Finding the biaxial strain in the (001) plane at which AlGa2In3Sb6 (Cm) reaches a target in-plane stress

For AlGa2In3Sb6 (Cm), the biaxial strain in the (001) plane is sought at which the in-plane stress comes to -1.583 GPa, with a tolerance of 0.100 GPa. Each run is a MACE-MPA-0+D3(BJ) calculation in MACE 0.3.16. Calculations are available only at -1.5, -0.75, +0.75 and +1.5 %.

The search starts at +1.5 %, where the result is 1.438 GPa.

It is known that more stretching needs more tensile stress. Given a result that is too high, the search continued with -0.75 %, which gave -0.762 GPa.

A straight line through the previous two results crosses the target at about -1.59 %. Taking the nearest available setting, -1.5 %, yields -1.547 GPa.

The value falls within the tolerance, which ends the search after three runs.

The following table summarises every run discussed above, listed in the order of execution.

| strain (%) | in-plane stress (GPa) |
|---|---|
| 1.5 | 1.438 |
| -0.75 | -0.762 |
| -1.5 | -1.547 |